The task is to find, among 10 crystals that contain nitrogen, a crystal with a minimum direct gap of 1.930 eV, within 0.200 eV. Candidates are calculated one at a time with PBE in ABINIT 10.8.3. The crystal structures had been relaxed beforehand with PBEsol.

The candidates and their known mean atomic mass are as follows.

| candidate | mean atomic mass (u) |
|---|---|
| ScInN2 (P2/m) | 47 |
| Sc7GaN8 (Pmm2) | 31 |
| BN (zinc blende) | 12 |
| Ge3N4 (I-43d) | 39 |
| Al5GaN6 (Pm) | 24 |
| ScInN2 (R3m) | 47 |
| Y2GaAsN4 (Pm) | 47 |
| Si3N4 (P31c) | 20 |
| ScAlIn2N4 (Pm) | 45 |
| Y3GaN4 (P-43m) | 49 |

Among crystals that contain nitrogen, those with a higher mean atomic mass have mostly had a smaller minimum direct gap in earlier results, and the search uses this as a guide.

The search starts with BN, which gives 8.912 eV. This is above the target, so the next candidate has a higher mean atomic mass: Y3GaN4, with a mean atomic mass of 49 u. It gives 0.449 eV. Linear estimation from the last two results places the target near a mean atomic mass of 43 u. The closest remaining candidate is ScAlIn2N4, at 45 u, which gives 1.058 eV. From a straight line through the last two results, the target corresponds to a mean atomic mass of about 39 u. The nearest candidate left is Ge3N4, with 39 u. It gives 1.958 eV. This matches the target within the tolerance, so this crystal is the one sought.